The task for Ba2TiTaO6 (Fm-3m) is to find the pressure that brings its volume per atom to 13.124 Å³, within 0.020 Å³, using WC calculations in Quantum ESPRESSO 7.5. Runs can be done at 0, 1.5, 3 and 4.5 GPa only.

First run at 0 GPa: 13.161 Å³. Result too high at this point. It is known that pressure lowers the volume per atom. Following that, 3 GPa was tried and gave 12.953 Å³. The target lies between the results at 0 GPa and 3 GPa, so the next run is at 1.5 GPa, between the two. It gives 13.055 Å³. Outcome: nothing within tolerance. Results for the neighbouring settings 0 GPa and 1.5 GPa lie on either side of 13.124 Å³. 0 GPa comes closest with 13.161 Å³, and a straight line between the two reaches the target at about 0.5 GPa.